Screening crystals that contain indium by estimated Vickers hardness

In this exercise, the estimated Vickers hardness of 10 crystals that contain indium is calculated one at a time with r2SCAN in GPAW until one comes within 0.1 GPa of 5.5 GPa.

Earlier calculations give the bulk modulus of each candidate, listed in the table below.

| candidate | bulk modulus (GPa) |
|---|---|
| Ga3InSb3As (P3m1) | 53.4 |
| InP (zinc blende) | 69.1 |
| Ga5InAs6 (P3m1) | 70.7 |
| In4SbAs3 (P-43m) | 53.8 |
| AlGaInP3 (P3m1) | 81.6 |
| Al3In3As5P (P3m1) | 68.2 |
| GaInAs2 (I-42d) | 65.6 |
| In3SbP2 (P3m1) | 57.9 |
| InP (wurtzite) | 68.6 |
| Al3InP4 (P-43m) | 85.9 |

In earlier results for crystals that contain indium, crystals with a higher bulk modulus mostly show a higher estimated Vickers hardness. That is the rule used here to select candidates.

As a first candidate, Ga5InAs6 gives 6.5 GPa. With the value above the target, In3SbP2 is chosen for its lower bulk modulus of 57.9 GPa. It yields 4.3 GPa. Next, a linear estimate from the last two results gives a bulk modulus of about 64.9 GPa, so GaInAs2 (65.6 GPa) is calculated. It gives 5.6 GPa. Here the search ends, since this is the crystal we wanted.